**Finding the biaxial strain in the (0001) plane that gives YScGaN3 (P3m1) a target volume per atom**

We want the volume per atom of YScGaN3 (P3m1) to come to 11.60 Å³, give or take 0.03 Å³, and we look for the biaxial strain in the (0001) plane that does this. Each run is a PBE calculation in Quantum ESPRESSO. Our choice is restricted to -3, -2, -1 and 0 %, because these are the only settings at which a run can be done.

Our first calculation is at 0 %. It gives 11.96 Å³. So far the result is too high. We know that stretching a crystal usually gives it more volume, and this tells us which side to move to. The next setting is −2 %, and it gives 11.60 Å³. This matches the target of 11.60 Å³ within the tolerance, so the search stops after two runs.